This entry tracks the search for the biaxial strain in the (0001) plane that brings the density of Ga8As4P3N (R3m) to 4.673 g/cm³, within 0.007 g/cm³, using MACE-MPA-0 calculations in MACE. The available runs cover -0.75, 0, +0.75 and +1.5 %, and nothing in between or beyond.

A first calculation at 0 % comes out at 4.773 g/cm³. So far the result is too high. We know that stretching a crystal usually lowers its density, so the search moves to +1.5 %. That run gives 4.674 g/cm³. This lands within the tolerance around the target of 4.673 g/cm³, so no further runs are needed.